Searching crystals that contain silicon for a set effective electron mass

We searched 10 crystals that contain silicon for an effective electron mass of 0.32 mₑ within 0.01 mₑ, running PBEsol in VASP 6.6.1 on one candidate at a time. Each candidate's band gap, taken from earlier calculations, is given in the table.

```
candidate	structure	band gap (eV)
Mg2SiGeP4	I-4	1.29
KScSiO4	P6_3	4.29
SiGeSn2O8	Pmmn	1.61
SiGe2SnO8	Cmmm	1.78
Cu2HgSiS4	Pmn2_1	0.52
Tl2SiF6	Fm-3m	4.77
ZnSiO3	R3c	3.67
ZrSi3O8	Immm	3.10
Ga4SiSnO10	Amm2	2.27
Hg2SiH2O5	Imm2	0.88
```

In earlier results for crystals that contain silicon, the effective electron mass was mostly larger when the band gap was larger. The candidates were chosen with this in mind. The first candidate was Tl2SiF6, with an effective electron mass of 0.53 mₑ. Too high: the next choice was ZrSi3O8, whose band gap was smaller at 3.10 eV. The result was 0.89 mₑ. The result for ZrSi3O8 moved away from the target, against the rule of thumb, so the band gap was not all that counted. The search went on. Since the result was too high, we chose Hg2SiH2O5, with a smaller band gap of 0.88 eV. It gave 0.31 mₑ. This crystal was the one sought, which ended the search.